**Share of I replaced by Br required for a target lattice parameter b of RbAuI3 (C2/m)**

Target: a lattice parameter b of 7.6552 Å for RbAuI3 (C2/m), within 0.0010 Å, set by share of I replaced by Br. Runs use PBEsol in the unnamed code. The choice of setting is restricted to 0, 33.3, 66.7, 83.3 and 100 %.

At 83.3 %, the first result is 7.4749 Å. Too low, with no direction known from one run. A second run at 66.7 % gives 7.6523 Å.

Moving further in the same direction, a run at 33.3 % gives 7.6555 Å. This meets the target within the tolerance, and no further runs are needed.